# Searching crystals of space group R3m for a target density of states near the Fermi level

The target is a density of states near the Fermi level of 0.285 states/eV per atom, within 0.010 states/eV per atom, and the candidates are 10 crystals of space group R3m. Calculations with r2SCAN in VASP are run for one candidate after another. Previous calculations have determined the volume per atom of each candidate. These values are collected in the table below.

\begin{tabular}{lr}
\hline
candidate & volume per atom (Å³) \\
\hline
Hf2TiNbN4 & 10.9 \\
Al4Sb2PN & 22.0 \\
Ge5Sn4Pb & 29.5 \\
Ga4Sb2PN & 22.1 \\
HfTiV2Si4 & 15.0 \\
In4Sb2PN & 27.5 \\
Ti4VC2N3 & 9.6 \\
Ti4NbC2N3 & 10.0 \\
Ga2AsN & 16.8 \\
HfTa2NbC4 & 11.5 \\
\hline
\end{tabular}

Earlier results for crystals of space group R3m show that those with a larger volume per atom mostly have a lower density of states near the Fermi level. The next candidate is chosen with this in mind.

The first calculation is for Ga2AsN. Its density of states near the Fermi level comes out as 0.110 states/eV per atom. The result is below the target. The search therefore moves to a crystal with a smaller volume per atom, Ti4NbC2N3 (10.0 Å³), which gives 0.377 states/eV per atom. The last two results, joined by a straight line, meet the target at a volume per atom of about 12.3 Å³. Of the remaining crystals, HfTa2NbC4 (11.5 Å³) is closest. It gives 0.280 states/eV per atom. The search is complete after three runs, because this crystal matches the target within the tolerance.